Goal for MnSi (P2_13): find the strain along [110] under uniaxial stress that gives a mean nearest-neighbour distance of 2.294 Å, to within 0.001 Å. Runs are done in UPET 0.3.1 at the PET-OMat-S level. We can set up runs at 0, +1, +2 and +3 % and at no other setting.

Starting at 0 %, the calculation gives 2.290 Å. Stretching a crystal usually moves its atoms apart. With the value too low, that points to +2 % as the next setting. Result: 2.300 Å.

On a linear estimate the target lies at about +0.8 %. The closest setting that can be run is +1 %: 2.295 Å. With 2.295 Å at +1 %, the search ends.